# A target volume per atom among crystals of space group P-6m2

Among 10 crystals of space group P-6m2, the aim is to find one with a volume per atom of 29.1 Å³, within 0.8 Å³. The volume per atom is calculated with PBE in the unnamed plane-wave code, one candidate at a time. The table below lists the candidates together with their mean atomic mass, which is already known.

```
candidate,mean atomic mass (u)
Zr3TiB4,45.6
ZnSe,72.2
Al5As,35.0
SnPb2O3,96.9
RbGeBr2,79.5
HgH3,50.9
Zn,65.4
Ba2TaC2,95.9
Zn2GeN,54.3
MgTe5,110.4
```

Among crystals of space group P-6m2, the mean atomic mass and the volume per atom mostly rise together, according to earlier results. The search uses this relation.

The first candidate is Ba2TaC2. Its volume per atom comes out as 23.3 Å³.

The value falls short of the target, so the search moves to a higher mean atomic mass. The next candidate, MgTe5, has 110.4 u. It yields 47.4 Å³.

Drawing a straight line through the two latest results gives a mean atomic mass of roughly 99.4 u. Among those left, SnPb2O3 lies nearest, at 96.9 u. It yields 31.4 Å³.

The search ends without a match. The results so far and the rule that guided the search put the mean atomic mass of the wanted crystal between 95.9 u and 96.9 u. None of the untried candidates falls in that range. The closest result was that of SnPb2O3, at 31.4 Å³.